# Locating a prescribed minimum direct gap within crystals of space group Pmm2

The task is to find a crystal with a minimum direct gap of 1.1 eV, within 0.1 eV, among 10 crystals of space group Pmm2. Each candidate is calculated separately with PBE in VASP 6.6.1.

The table below lists the mean nearest-neighbour distance of each candidate, as known from earlier calculations.

| candidate | mean nearest-neighbour distance (Å) |
|---|---|
| SrSn2PbO6 | 2.175 |
| Ba3ZrTi2O9 | 2.134 |
| AlGaIn2P4 | 2.444 |
| Al3GaAsP3 | 2.399 |
| HfTiPb2S6 | 2.451 |
| Zr2SO3 | 2.102 |
| Sc3GaN4 | 2.081 |
| Al2InP3 | 2.413 |
| HfTi3O8 | 1.895 |
| ScTaSn2O6 | 2.009 |

Among crystals of space group Pmm2, a larger mean nearest-neighbour distance has in earlier results mostly gone together with a smaller minimum direct gap. The search draws on this tendency. Starting with Al2InP3, we obtain 1.6 eV. The next candidate, HfTiPb2S6, has a larger mean nearest-neighbour distance of 2.451 Å, since the last result was too high. It gives 1.1 eV. This lies within the tolerance. This crystal is the one that was sought.